Screening crystals that contain aluminium by band gap

This entry identifies which of 13 crystals that contain aluminium has a band gap of 4.829 eV, within 0.200 eV. It calculates the band gap for one candidate at a time with r2SCAN+D4 in VASP 6.6.1. A separate method, PBEsol, supplies the relaxed crystal structures used here.

The following table lists the mean atomic mass of each candidate, which is already known.

```
candidate          mean atomic mass (u)
AlInO3 (R-3c)                        38
InAlSb2 (P3m1)                       96
AlInCdO4 (R3m)                       45
Al2GaInSb4 (Pmm2)                    91
LuAl3 (P6_3/mmc)                     64
AlInO3 (R3c)                         38
KAl2TlF8 (Cmmm)                      37
AlInHgSe4 (I-4)                      94
AlGaO3 (R3)                          29
InAlSb2 (P4/mmm)                     96
AlGaCu2O4 (P-3m1)                    36
Al2SbP (R3m)                         52
AlIn2SbAs2 (Imm2)                    88
```

The search relies on a trend from earlier results for crystals that contain aluminium: where the mean atomic mass is higher, the band gap is mostly smaller.

A calculation for InAlSb2 (P4/mmm), the first candidate, gives a band gap of 0.000 eV.

Since the value lies below the target, the search picks AlGaO3, whose mean atomic mass of 29 u is lower. It gives 4.768 eV.

This matches the target of 4.829 eV, and the search ends after two runs.